Calculations with MACE 0.3.16 at the MACE-MPA-0 level are employed to determine the biaxial strain in the (110) plane at which the volume per atom of Ni3Si (Cu3Au type) equals 10.54 Å³ within 0.03 Å³. Calculations are available only at -2, -1, 0, +1 and +2 %, so the answer has to be drawn from these settings.

The opening run is made at 0 % and returns 10.77 Å³. The result so far was too high, and since stretching a crystal usually gives it more volume, the next run used −2 %, which gave 10.53 Å³. As this result falls within the tolerance around the target of 10.54 Å³, the search stopped at this point. Interpolated between the runs, the setting for a value of precisely 10.54 Å³ is about −1.92 %.